Using the chgnet package with CHGNet 0.3.0, several runs were made to find the pressure at which LaCuO2 (R-3m) has a lattice parameter a of 3.64 Å, allowing a difference of 0.01 Å. Calculations can only be carried out at the following settings: 0, 4, 8 and 16 GPa.

Starting at 0 GPa, the calculated value is 3.86 Å.
At this stage the value is too high. Since pressure usually shortens the lattice parameters, the search moved to 8 GPa, and the calculation there gave 3.75 Å.
The last two results suggest, using a straight line, that the target lies at about 16.0 GPa. The run at 16 GPa, the nearest available setting, gives 3.64 Å.
The result is within the tolerance, so the search is complete after three runs.

Below, the runs are shown together in one table, in the same order as they were carried out.

```json
[
  {"pressure (GPa)": 0, "a (Å)": 3.86},
  {"pressure (GPa)": 8, "a (Å)": 3.75},
  {"pressure (GPa)": 16, "a (Å)": 3.64}
]
```